## A target mean nearest-neighbour distance among crystals of three elements

The search covers 9 crystals of three elements. For each candidate, UPET calculates the mean nearest-neighbour distance with PET-MAD-S 1.6+D3(BJ). The target is 2.51 Å, with a tolerance of 0.02 Å.

The following table lists the mean atomic mass of the candidates, which is already known.

| candidate | mean atomic mass (u) |
|---|---|
| Al3SbP2 (Imm2) | 44.1 |
| GeSnO4 (Cmmm) | 42.6 |
| WTeSe (P-6m2) | 130.1 |
| KMgF3 (cubic perovskite) | 24.1 |
| CaZrS3 (R32) | 45.5 |
| WMo3Se8 (Imm2) | 92.0 |
| Mo2SeS3 (P3m1) | 61.2 |
| Ga2SeS (R3m) | 62.6 |
| Al4AsP3 (Amm2) | 34.5 |

Earlier results for crystals of three elements show that those with a higher mean atomic mass mostly have a larger mean nearest-neighbour distance. This guides the choice of candidates.

Candidate one is Al4AsP3. It yields 2.37 Å.

Since the value is too low, the next crystal needs a higher mean atomic mass. Mo2SeS3 has a mean atomic mass of 61.2 u. Its calculated value is 2.43 Å.

Fitting a straight line to the last two results gives a mean atomic mass of about 96.8 u. Of the candidates left, WMo3Se8 is closest, with 92.0 u. It yields 2.52 Å.

This crystal is the one that was looked for. The search ends here.